Among 13 crystals that contain aluminium, we look for one with a formation energy of -1.92 eV/atom, within 0.07 eV/atom. We calculate candidates one by one with PBE in VASP. We already know the mean nearest-neighbour distance of each candidate from previous calculations. The values are as follows.

| candidate | structure | mean nearest-neighbour distance (Å) |
|---|---|---|
| Al5Bi2Sb3 | R3m | 2.7190 |
| Al3GaAs3P | Cm | 2.4346 |
| LaAl3Pt | I4mm | 2.6413 |
| Al2GaInAsP3 | Ima2 | 2.4269 |
| Al2Ga3As5 | R3m | 2.4842 |
| ScAlIn2O6 | P4/mmm | 2.0528 |
| Mg10AlTl | C2 | 3.1011 |
| LaSc4Al2N7 | I4mm | 2.0843 |
| Cs2AlAgI6 | P4/mmm | 3.0838 |
| Al2In4As3P3 | P3m1 | 2.5228 |
| AlSbO3 | R-3c | 1.9992 |
| AlSbAsP | Pmm2 | 2.4969 |
| Al2Mo | I4/mmm | 2.6912 |

Earlier results for crystals that contain aluminium show that those with a larger mean nearest-neighbour distance mostly have a higher formation energy. We use this to guide the choice.

1. The first candidate is LaAl3Pt. It gives -0.86 eV/atom.
2. Too high. A smaller mean nearest-neighbour distance should help, so we try LaSc4Al2N7 (2.0843 Å) and get -1.41 eV/atom.
3. We need a lower value, so we choose AlSbO3, with a smaller mean nearest-neighbour distance of 1.9992 Å. Its result is -1.95 eV/atom.

This crystal meets the requirement, and we end the search.